# Adjusting the maximum gap near the Fermi level of YAlO3 (P3m1) by varying the share of O replaced by N

We wish to determine the share of O replaced by N that brings the maximum gap near the Fermi level of YAlO3 (P3m1) to 2.6 eV, to within 0.1 eV. The calculations are made in CP2K with PBE. The available settings are limited to 0, 4.76, 8.33 and 16.67 %, and the answer must be sought among these.

Our starting point is 8.33 %, which gives 1.7 eV. This is too low. Since a single run does not tell us in which direction to go, we make a second run at 4.76 %, which gives 1.8 eV. We are still short of the target, although the direction is right. We therefore proceed to 0 % and find 2.6 eV. The result meets the target of 2.6 eV within the tolerance, and no further runs are needed.

Each run mentioned in this section appears in the table below, in chronological order.

| share replaced (%) | max. gap near the Fermi level (eV) |
|---|---|
| 8.33 | 1.7 |
| 4.76 | 1.8 |
| 0 | 2.6 |